### Determining the strain along [001] under uniaxial stress that yields a target volume per atom in NiIrSiGe (Pmc2_1)

The question considered here is which strain along [001] under uniaxial stress brings the volume per atom of NiIrSiGe (Pmc2_1) to 14.077 Å³, to within 0.006 Å³. It is answered by calculations in UPET with PET-OMat-S. Runs were possible at 0, +1.2, +2.4 and +3.6 % only, and the discussion below is confined to these settings.

The first calculation, at 0 %, gives 14.031 Å³. At +2.4 %, the calculation gives 14.091 Å³. This setting was selected because the preceding value was too low and because stretching a crystal usually gives it more volume. With the target bracketed by the runs at 0 % and +2.4 %, the next setting, +1.2 %, is taken from between them. It yields 14.062 Å³. The results for the adjacent settings +1.2 % and +2.4 % bracket the target of 14.077 Å³, and no setting lies between them. Since neither result is within the tolerance, the search concludes without success. The best available setting is +2.4 %, which gives 14.091 Å³, while linear interpolation places the target at about +1.8 %.